## Worked exercise: screening crystals that contain zirconium for a given formation energy

Out of 15 crystals that contain zirconium, the aim was to find one with a formation energy of −1.0515 eV/atom, allowing 0.1000 eV/atom. Candidates were calculated one after another with PBE in Quantum ESPRESSO.

We already had the mean atomic mass for all candidates, as shown in the table.

\begin{tabular}{lr}
\hline
candidate & mean atomic mass (u) \\
\hline
SrCaZr2O6 (P4/mmm) & 40.6 \\
ZrHf2SiO8 (Cm) & 50.4 \\
ZrC (rock salt) & 51.6 \\
ZrTi3Se8 (C222) & 72.2 \\
ZrTiC2 (P4/mmm) & 40.8 \\
ZrTiO4 (P2/c) & 33.8 \\
Zr2CO (R-3m) & 52.6 \\
ZrTa4C5 (C2/m) & 87.5 \\
Ca2ZrSnO6 (P4/mmm) & 38.6 \\
Zr2HfTiS8 (P-4m2) & 55.4 \\
ZrSi2N4 (I-42d) & 29.1 \\
ZrBrCl (P4/nmm) & 68.9 \\
Zr2HfCN2 (C2) & 66.8 \\
PbZrO3 (P4mm) & 69.3 \\
BaZr3O6 (P4/mmm) & 50.7 \\
\hline
\end{tabular}

Among crystals that contain zirconium, earlier results showed that the formation energy was mostly higher where the mean atomic mass was higher. The search followed this trend. We began with Zr2CO and obtained −1.8301 eV/atom. Since the value was below the target, the search moved to a higher mean atomic mass with Zr2HfCN2, at 66.8 u, which gave −1.5345 eV/atom. The value lay below the target, so the search moved to a higher mean atomic mass. For ZrTi3Se8, with 72.2 u, the calculation gave −0.9917 eV/atom. With the value inside the tolerance around the target of −1.0515 eV/atom, this crystal was the answer, found after three runs.